Looking for the biaxial strain in the (110) plane that puts the volume per atom of V (bcc) at 13.56 Å³ to within 0.01 Å³, using PBE calculations in VASP. The available settings are limited to -0.75, 0, +0.75 and +1.5 %, and the answer must be sought among these.

First run at 0 %: 13.47 Å³. The value so far is too low. Since stretching a crystal usually gives it more volume, the next run uses +0.75 %, which gives 13.53 Å³. Still not there, though the direction is right. At +1.5 % we get 13.58 Å³. This search ends without a match. The target, 13.56 Å³, lies between the results of the neighbouring settings +0.75 % and +1.5 %, and neither is close enough. +1.5 % comes nearest, giving 13.58 Å³. A linear estimate puts 13.56 Å³ at roughly +1.20 %.